### Screening crystals that contain oxygen by minimum direct gap

Goal: a minimum direct gap of 3.4 eV, within 0.2 eV, among 10 crystals that contain oxygen. Method: r2SCAN+D3(BJ) in GPAW, applied to one candidate after another. These calculations use structures that were relaxed with PBEsol.

The mean atomic mass is available for all candidates:

```
candidate  structure  mean atomic mass (u)
MgZn2O3       I4/mmm                  33.8
LiCu3O2         R-3m                  38.3
Ba2LiBrO6      Fm-3m                  45.7
LaAl2BiO6        R32                  49.8
AlPO4            I-4                  20.3
Li2GeO3       Cmc2_1                  22.4
LiAlO2          R-3m                  16.5
MgZnO2          P3m1                  30.4
Al2O3           R-3c                  20.4
Na2Li2SO        R-3m                  18.0
```

The trend holds within crystals that contain oxygen. Earlier results link a higher mean atomic mass to a smaller minimum direct gap in most cases. So the mean atomic mass guides the choice.

The first candidate is AlPO4. Its minimum direct gap comes out as 6.4 eV.

The result is too high. MgZn2O3 has a higher mean atomic mass, namely 33.8 u. It comes out at 3.5 eV.

This crystal is the one sought. The search took two runs.